# Search for a given formation energy among crystals of space group P-6m2 that contain copper

The question addressed here is which of 10 crystals of space group P-6m2 that contain copper has a formation energy of 0.34 eV/atom, within 0.04 eV/atom. The formation energy is calculated for one candidate at a time with PBE in VASP.

For all candidates, the mean atomic mass is available beforehand and appears in the table that follows.

\begin{tabular}{lr}
\hline
candidate & mean atomic mass (u) \\
\hline
In3Cu5 & 82.77 \\
InTlCo2Cu2 & 94.03 \\
Sc2CuSnN4 & 41.02 \\
Y2CuSnS6 & 55.24 \\
Co3Ni2Cu3 & 60.60 \\
Sc2CuSiN4 & 29.70 \\
Sc2CuGeN4 & 35.26 \\
Mn2CoCuGeSn & 70.62 \\
LiIn2Cu3 & 71.20 \\
Mg2Cu4SiSn & 56.20 \\
\hline
\end{tabular}

The choice of candidates rests on earlier findings for crystals of space group P-6m2 that contain copper, according to which their mean atomic masses and formation energies mostly increase together. The first calculation concerns LiIn2Cu3 and yields a formation energy of 0.06 eV/atom. As the result is too low, In3Cu5 is chosen next, its mean atomic mass of 82.77 u being higher. It produces 0.07 eV/atom. This result is too low, so a crystal with a higher mean atomic mass is taken next: InTlCo2Cu2, whose mean atomic mass is 94.03 u. It gives 0.34 eV/atom. This crystal is therefore the one sought, and the search concludes.